The aim of this part was to find the biaxial strain in the (001) plane at which the density of GeSnO4 (P2/c) reached 6.61 g/cm³, within 0.02 g/cm³. To answer this, calculations were run with PET-MAD-S 1.6 in UPET. Because runs were possible at -2, -1, 0, +1 and +2 % only, the search was restricted to this set of settings.

I started at 0 %, which gave 6.77 g/cm³. At this point the value was too high. From physics, stretching a crystal usually lowers its density. Following this, +1 % was run next and gave 6.68 g/cm³.

The last two runs, joined by a straight line, pointed to about +1.8 %. Since the nearest available setting was +2 %, the run was made there. It gave 6.60 g/cm³. This was within the tolerance of the target, so the search ended.